**Finding the biaxial strain in the (001) plane that gives MgGa4CdO8 (F-43m) a wanted band gap**

Our aim is to tune the biaxial strain in the (001) plane until the band gap of MgGa4CdO8 (F-43m) equals 2.33 eV within 0.02 eV, with every step computed using PBE+D3 in SIESTA. The structures used here were not relaxed with the same method but had been relaxed beforehand with PBEsol. In answering it, we can draw only on calculations at -2, -1, 0, +1 and +2 %, the settings at which runs are possible.

The first run, at 0 %, gives 2.36 eV. This is too high, and a single run does not tell us which way to move, so a second run is made at +2 %. It gives 2.19 eV.

The results at 0 % and +2 % fall on either side of the target. A run at +1 %, in between, yields 2.28 eV. The search ends without a suitable setting. The results for the neighbouring settings 0 % and +1 % lie on either side of the target of 2.33 eV, but neither falls within the tolerance. The closer of the two is 0 %, with 2.36 eV, and a straight line between the two results would reach the target at about +0.4 %.